# Finding the biaxial strain in the (001) plane that gives KLaZr2O6 (I-42m) a chosen minimum direct gap

At which biaxial strain in the (001) plane does the minimum direct gap of KLaZr2O6 (I-42m) come to 4.002 eV, within 0.010 eV? This is answered with PBEsol in Quantum ESPRESSO. Runs are available only at -3.6, -2.4, -1.2 and 0 %.

The first setting is 0 %. It gives 3.731 eV. Too low a result at the end of the range leaves only one direction open. The first run gave such a result. The next run therefore uses −2.4 %. It yields 3.951 eV. The target is not yet reached, though the step went the right way. The next run at −3.6 % gives 3.999 eV. With this, the target is reached. Three runs were needed in total.